### Matching a target lattice parameter a within crystals of space group P3m1

A lattice parameter a of 3.5056 Å, within 0.0500 Å, is sought among 11 crystals of space group P3m1. The lattice parameter a of each candidate is obtained separately from a PBE+D3(BJ) calculation in CP2K 2026.2. What is known beforehand is the mean atomic mass of each candidate, as given below.

| candidate | mean atomic mass (u) |
|---|---|
| ZnSiN2 | 30.37 |
| HgPbSe2 | 141.43 |
| AlIn3N4 | 53.43 |
| GePbAs2 | 107.42 |
| GaInSbN | 80.08 |
| LaInTe3 | 127.31 |
| Li2CuHgSb2 | 86.92 |
| Ga2InP3 | 57.86 |
| InCuO2 | 52.59 |
| In2TlP3 | 87.82 |
| AlGa2N3 | 34.74 |

For crystals of space group P3m1, earlier calculations indicate that where the mean atomic mass is higher, the lattice parameter a is mostly larger as well. This trend steers the search.

First to be calculated is AlGa2N3, which comes out at 3.1688 Å. Since the result lies below the target, the next candidate should have a higher mean atomic mass. The crystal Ga2InP3, with 57.86 u, gives 3.9599 Å. A linear estimate through the previous two points places the target at a mean atomic mass near 44.58 u. Of the untried candidates, InCuO2 with 52.59 u lies closest and comes out at 3.4768 Å. With this the result falls inside the tolerance, which identifies the crystal that was looked for.